Setting the mean nearest-neighbour distance of GaP (zinc blende) through the strain along [001] under uniaxial stress

Target: a mean nearest-neighbour distance of 2.357 Å for GaP (zinc blende), within 0.001 Å. The setting varied is strain along [001] under uniaxial stress, and each run is carried out with r2SCAN+rVV10 in VASP. Only the settings 0, +1.5, +3 and +4.5 % are available for runs in this workflow.

The search begins with a run at 0 %. The result is 2.353 Å. At this point the result is too low. It is known that stretching a crystal usually moves its atoms apart, so the search moves to +3 %, obtaining 2.363 Å. The last two runs, joined by a straight line, point to about +1.2 %. Running at the nearest available setting, +1.5 %, gives 2.357 Å. With this value inside the tolerance, the workflow finishes.